For TiH2 (fluorite), which biaxial strain in the (001) plane gives a mean nearest-neighbour distance of 1.8912 Å, to within 0.0009 Å? Calculations with MACE-MPA-0, run in MACE 0.3.16, will tell us. The set of available settings is limited to -4.5, -3, -1.5 and 0 %.

The first calculation is made at 0 % and gives 1.9045 Å. The value so far is too high. Since stretching a crystal usually moves its atoms apart, the next setting should be −3 %, which gives 1.8917 Å. That is within the tolerance, so the search finishes after two runs.